## Searching among crystals that contain chlorine for a target band gap

The aim here is to identify, among 13 crystals that contain chlorine, a crystal whose band gap equals 5.2 eV within 0.2 eV. Candidates are calculated one after another with AM05 in Elk. Relaxation of the crystal structures was carried out in advance with PBEsol. The mean atomic mass of each candidate, already known, is listed in the following table.

| candidate | structure | mean atomic mass (u) |
|---|---|---|
| AgCl | zinc blende | 71.66 |
| NaClF2 | R-3m | 24.11 |
| CuCl | zinc blende | 49.50 |
| CaCl2 | fluorite | 36.99 |
| TlCl | rock salt | 119.91 |
| Cs2AgAsCl6 | Fm-3m | 66.13 |
| Cu2ClF | P4/mmm | 45.38 |
| NaAgBrCl | R3m | 61.55 |
| CuAgCl2 | P-4m2 | 60.58 |
| NaCl | rock salt | 29.22 |
| Cs2AgSbCl6 | Fm-3m | 70.81 |
| Na4H3Cl | Pm-3m | 16.30 |
| Ca4Cl5F3 | P-43m | 32.88 |

The choice is guided by a trend in earlier results for crystals that contain chlorine: those with a higher mean atomic mass mostly show a smaller band gap.

The first calculation, for CaCl2, gives a band gap of 4.8 eV. The result lies below the target. A candidate with a lower mean atomic mass is therefore selected, namely Ca4Cl5F3, at 32.88 u, and its calculation yields 5.2 eV. Accordingly, this is the crystal that was looked for, and no further candidates need be examined.